This section searches 10 crystals that contain lutetium for a bulk modulus of 93 GPa ± 3 GPa. Calculations use PBEsol in SIESTA 5.4.2, one candidate at a time. Earlier calculations give the following mean nearest-neighbour distance for each candidate.

```
candidate	mean nearest-neighbour distance (Å)
Lu3TlC (Pm-3m)	2.5529
Lu2MgGa (Heusler)	3.0495
Lu2C (R-3m)	2.3832
Lu2MgAl (Heusler)	3.0750
LiLuF4 (P2/c)	1.9798
LuH2Cl (P6/mmm)	2.2248
Lu2MgIn (Heusler)	3.1439
LuYO3 (P3m1)	2.2354
RbLuTe2 (R-3m)	3.1658
LuAuO2 (P6_3/mmc)	2.0823
```

For crystals that contain lutetium, earlier results indicate that the bulk modulus is mostly lower where the mean nearest-neighbour distance is larger. Candidates are selected accordingly.

For Lu2MgGa, the first candidate, the calculation gives 63 GPa. The value is too low. Lu3TlC, whose mean nearest-neighbour distance is smaller at 2.5529 Å, is calculated next and gives 94 GPa. This is the crystal being searched for, and the search ends.